Search over strain along [010] under uniaxial stress for a target density in Ta2Nb2TeC2S (Pmm2)

This search aimed to find the strain along [010] under uniaxial stress that brings the density of Ta2Nb2TeC2S (Pmm2) to 10.121 g/cm³, within 0.006 g/cm³. All runs used PET-MAD-S 1.6 in UPET 0.3.1. Runs were only possible at 0, +1, +2 and +3 %.

We started at +3 %, which gave 10.084 g/cm³. Because stretching a crystal usually lowers its density and the last result was too low, the next setting followed directly: +1 %. Its run gave 10.159 g/cm³. A straight line through the last two runs reached the target at about +2.0 %. The nearest available setting was +2 %, which gave 10.125 g/cm³. The value was within the tolerance, so we stopped after three runs.

For reference, all runs are given below in the order in which they were performed.

\begin{tabular}{lr}
\hline
strain (\%) & density (g/cm³) \\
\hline
3 & 10.084 \\
1 & 10.159 \\
2 & 10.125 \\
\hline
\end{tabular}